Which of 12 sheets that contain sulfur has an electron affinity of 4.771 eV, within 0.050 eV? The electron affinity is calculated with HSE03 in VASP, one candidate at a time. The crystal structures were relaxed beforehand with PBE+D3(BJ), a different method from the one used for these values. For each candidate, the band gap is already available from earlier work. The table lists them.

| candidate | form | band gap (eV) |
|---|---|---|
| WS2 | 2 layers | 1.79 |
| GeSnSe2S2 | 2 layers | 0.73 |
| PtS2 | 3 layers | 0.96 |
| TiS2 | single layer | 0.41 |
| GaInSeS | 4 layers | 1.44 |
| HfSeS | 2 layers | 1.17 |
| Bi2S3 | single layer | 1.59 |
| InS | turned 180°, S over a hollow | 2.03 |
| GeSeS | 2 layers | 0.34 |
| Hf2TiSnS8 | single layer | 1.29 |
| SnSeS | single layer | 1.44 |
| SnS2 | 4 layers | 2.05 |

For sheets that contain sulfur, earlier results suggest that band gap and electron affinity move in opposite directions: a larger band gap usually means a smaller electron affinity. This is how the candidates are chosen.

1. First calculated: InS, giving 4.405 eV.
2. The result is too low. We move to a crystal with a smaller band gap, WS2 (1.79 eV), which gives 3.809 eV.
3. Contrary to the rule of thumb, WS2 lands further from the target. The band gap is clearly not all that counts. We continue. Since the value lies below the target, we take PtS2, whose band gap is smaller at 0.96 eV. Its result is 4.801 eV.

This crystal is the one that was looked for, so the search stops here.